### Finding the share of Ti replaced by W that sets the density of TiCu (P4/nmm)

Target: a density of 6.7 g/cm³ for TiCu (P4/nmm), within 0.4 g/cm³. Setting: share of Ti replaced by W. Method: vdW-DF-cx in SIESTA 5.4.2. Calculations are available only at 0, 25, 50, 75 and 100 %.

The first run, at 50 %, gives 10.8 g/cm³. This exceeds the target. A single run gives no direction. At 100 %, the result is 14.7 g/cm³.

The value moved away from the target. We go to the other side, to 0 %, and obtain 6.7 g/cm³. It matches the target of 6.7 g/cm³ within the tolerance. No further runs are needed.